We determine, with PET-OMAD-S in UPET, the biaxial strain in the (001) plane at which AlGa3P4 (P-43m) attains a density of 3.619 g/cm³ to within 0.010 g/cm³. Calculations are available only at -3, -1.5, 0, +1.5 and +3 %.

We begin at +1.5 % and obtain 3.646 g/cm³.

Because stretching a crystal usually lowers its density, a value that is too high points to +3 %. It gives 3.597 g/cm³. No setting meets the target of 3.619 g/cm³. It lies between the results for the neighbours +1.5 % and +3 %, both outside tolerance. +3 % comes closest, at 3.597 g/cm³, and a straight line between the two gives about +2.3 %.